Solution: choosing the biaxial strain in the (001) plane that gives Cd4HgTe5 (I-4) its wanted mean nearest-neighbour distance

Sought is the biaxial strain in the (001) plane that brings the mean nearest-neighbour distance of Cd4HgTe5 (I-4) to 2.810 Å, to within 0.001 Å, as calculated with Stillinger-Weber in LAMMPS 22 Jul 2025. Runs can be done only at -1, 0, +1 and +2 %.

A first calculation at 0 % yields 2.801 Å. Known from physics: stretching a crystal usually moves its atoms apart. With the current value too low, the search moves to +1 % and obtains 2.810 Å. Since this lies within the tolerance of the target value, no further runs are needed.